Which of 12 point defects in crystals that contain silicon has a substitution energy of 1.3 eV, to within 0.2 eV? To answer this, candidates are calculated one after another with HSE06, using the unnamed code.

The table below records the distance to the site's neighbours of the candidates, taken from earlier calculations.

| candidate | crystal structure | defect | mean distance to neighbours (Å) |
|---|---|---|---|
| Nb2WSi3C6 | P3m1 | As-doped, cell of 48 atoms | 2.23 |
| Hf2Ni2Si3 | Cmcm | Ge-doped, cell of 28 atoms | 2.37 |
| BeSiN2 | Pna2_1 | S-doped, cell of 64 atoms | 2.08 |
| HfNi2Si2 | I4/mmm | As-doped, cell of 45 atoms | 2.31 |
| Nb5Si3 | P6_3/mcm | As-doped, cell of 32 atoms | 2.82 |
| BaSi2 | P6/mmm | Ca-doped, cell of 36 atoms | 3.40 |
| Nb3Si | Pm-3n | As-doped, cell of 32 atoms | 2.86 |
| TaNb2SiC4 | P3m1 | B-doped, cell of 32 atoms | 2.13 |
| Zr2PtIr3Si4 | P-4m2 | Hf-doped, cell of 30 atoms | 3.10 |
| Cu2HgSiTe4 | I-42m | Zn-doped, cell of 40 atoms | 2.70 |
| YSi2 | I4_1/amd | Hf-doped, cell of 30 atoms | 3.00 |
| Mg2SiO4 | P-3m1 | Bi-doped, cell of 42 atoms | 2.08 |

Earlier results for point defects in crystals that contain silicon show that those with a larger distance to the site's neighbours mostly have a lower substitution energy, and this guides the choice of candidates.

1. The first candidate is Hf-doped Zr2PtIr3Si4, whose substitution energy comes out as 0.4 eV.
2. Because the result is too low, a candidate with a smaller distance to the site's neighbours followed, namely Hf-doped YSi2 with 3.00 Å. The calculated value is 1.4 eV.

This crystal meets the requirement, and the search is accordingly closed.